# On the share of Te replaced by S required for a prescribed lattice parameter c of TiTe2 (R3m)

For TiTe2 (R3m), the share of Te replaced by S is sought that yields a lattice parameter c of 6.97 Å, with a tolerance of 0.04 Å. Answers are obtained from r2SCAN+D3(BJ) calculations carried out with the unnamed code. In the present work, only the settings 0, 33.3, 50, 83.3 and 100 % were accessible to calculation.

A first calculation is made at 50 %, giving 6.86 Å. The result falls short of the target. As the direction of the dependence is not yet known, a further run at 100 % is performed, yielding 6.28 Å. The straight line through the preceding two runs meets the target at roughly 41 %. At the nearest available setting, 33.3 %, the result is 6.98 Å. The result agrees with the target of 6.97 Å within the tolerance, which concludes the search.